Among 10 crystals that contain mercury, we are looking for one whose elastic constant C11 is 81.40 GPa, to within 0.70 GPa. Each candidate is calculated in turn with PET-MAD-S 1.6+D3(BJ) in UPET.

For each candidate, the formation energy is already known from earlier calculations. The values are collected in the following table.

| candidate | formation energy (eV/atom) |
|---|---|
| ZnHgS2 (P3m1) | -0.6249 |
| Hg7Se2S5 (I-4m2) | -0.2581 |
| CdHgI4 (P-4m2) | -0.7608 |
| Cd3Hg2SeS4 (I-4m2) | -0.6105 |
| Hg3SeS2 (R3) | -0.2555 |
| MgZnHgS3 (P3m1) | -0.9878 |
| MgHgS2 (P-4m2) | -0.9875 |
| Zn2BeHg2Te5 (R3m) | -0.3445 |
| Cd4Hg2TeS5 (P3m1) | -0.6100 |
| ZnHgTeSe (R3m) | -0.4004 |

When choosing among crystals that contain mercury, it helps that a higher formation energy has mostly gone with a lower elastic constant C11 in earlier results for such crystals. We let this guide the search.

We begin with Cd4Hg2TeS5, which gives 80.36 GPa. That is too low, so next we take a crystal with a lower formation energy: Cd3Hg2SeS4, whose formation energy is -0.6105 eV/atom. It gives 81.42 GPa. That makes this crystal the one we wanted, and the search is done.